The aim here is to find the pressure at which the density of Ru (hcp) reaches 12.46 g/cm³, within 0.01 g/cm³. The calculations use EAM in LAMMPS 22 Jul 2025. The settings available for the runs were 0, 2, 4 and 6 GPa, and no others.

We start at 0 GPa, which gives 12.36 g/cm³.

The value so far is too low. Since pressure raises the density, the next setting should lie on the side that corrects this, so we try 4 GPa, which gives 12.46 g/cm³. Since the result now agrees with the target within the tolerance, no further runs are needed.